Among 11 crystals of space group I-4m2, one with a formation energy of -0.466 eV/atom, within 0.010 eV/atom, was sought. Candidates were calculated one after another with r2SCAN+D3(BJ), using VASP 6.6.1. The volume per atom of each candidate, known from earlier calculations, was as follows.

```
candidate,volume per atom (Å³)
Ge2CO2,11.7
In3Sb2As,32.4
Al3Sb2As,26.8
Al4GaAs3P2,21.6
Al8Sb4AsP3,24.7
AlIn2P3,23.5
Al4GaSb2As3,24.9
AlSb2P3,24.8
AlGa2P3,20.1
Al4GaAs3N2,17.0
Al8Sb4As3P,25.4
```

Earlier results for crystals of space group I-4m2 showed that those with a larger volume per atom mostly had a higher formation energy, and this guided the choice of candidates.

First, Al8Sb4AsP3 was taken, giving a formation energy of -0.386 eV/atom. The value lay above the target, so AlIn2P3, with a smaller volume per atom (23.5 Å³), followed. It gave -0.466 eV/atom. With this result the crystal sought was found, and no further candidates were calculated.